### Choosing the biaxial strain in the (0001) plane that gives SiSnC2 (P3m1) a wanted mean nearest-neighbour distance

For SiSnC2 (P3m1), where does the mean nearest-neighbour distance hit 1.981 Å, to within 0.002 Å, as we vary the biaxial strain in the (0001) plane? We find out with PBE in VASP. Keep in mind, though, that runs are possible at -2.4, -1.2, 0, +1.2 and +2.4 % and nowhere in between.

First we try 0 %. That gives 1.992 Å. What we have so far is too high. Physics helps here: stretching a crystal usually moves its atoms apart. Following that, the next setting is -1.2 %, and it gives 1.984 Å.

The step was in the right direction but too small. At -2.4 %, further on, we get 1.976 Å. No available setting reaches the target. Between -2.4 % and -1.2 %, which are neighbours, the results straddle 1.981 Å without either landing within the tolerance. The closer result belongs to -1.2 %, at 1.984 Å, and if we draw a straight line between the two points, the target falls at about -1.6 %.